This search targets an effective electron mass of 1.1 mₑ, within 0.1 mₑ, among 12 crystals of space group I-42m. Each candidate is calculated separately with PBE in VASP.

For each candidate, the band gap is known from earlier calculations and is listed below.

```
candidate,band gap (eV)
Si7Ge,0.516
CaLi2PbO4,1.510
SrZrAl2O6,2.845
ZnAg2GeS4,0.492
AlIn2BN4,0.793
TiSn3O8,1.706
ZrHf3O8,4.426
BaZrAl2S6,0.398
NaScSn2O6,1.558
YScAl2O6,3.008
Ba6SiGeO10,3.097
ZrHf2TiO8,3.323
```

For crystals of space group I-42m, a larger effective electron mass has mostly been found together with a larger band gap, and the selection relies on this.

We start with AlIn2BN4, which gives 0.1 mₑ. This is too low, so a crystal with a larger band gap follows: YScAl2O6, with 3.008 eV. It gives 1.1 mₑ. The search concludes with this crystal, which matches the target.